Task: among 14 crystals of space group I4/mmm, locate one whose maximum zone-centre phonon frequency without LO shift lies within 30.0 cm⁻¹ of 1636.2 cm⁻¹. Each candidate gets its own PBEsol calculation in the unnamed code. Earlier calculations give the mean nearest-neighbour distance for each candidate, listed in the table below.

| candidate | mean nearest-neighbour distance (Å) |
|---|---|
| Nb8Ru | 2.7721 |
| Ti2AlPt | 2.7100 |
| SrVPb2 | 2.9814 |
| Nb2Ru | 2.7416 |
| LuC2 | 1.6518 |
| Li2La2Si3O10 | 1.8358 |
| NbGa3 | 2.6682 |
| Si | 2.3401 |
| Ge2SnS3 | 2.6164 |
| FeNi2 | 2.4628 |
| Sr2TiO4 | 2.0959 |
| V8Au | 2.5214 |
| Ag5BrCl4 | 2.6960 |
| NbAu2 | 2.8164 |

Among crystals of space group I4/mmm, a larger mean nearest-neighbour distance mostly goes with a lower maximum zone-centre phonon frequency without LO shift, according to earlier results. The search uses this to pick candidates.

Ge2SnS3 goes first, with a maximum zone-centre phonon frequency without LO shift of 224.1 cm⁻¹.

Since the value is too low, we try LuC2, which has a smaller mean nearest-neighbour distance (1.6518 Å). Result: 1626.8 cm⁻¹.

That matches 1636.2 cm⁻¹, and the search ends with this crystal after two runs.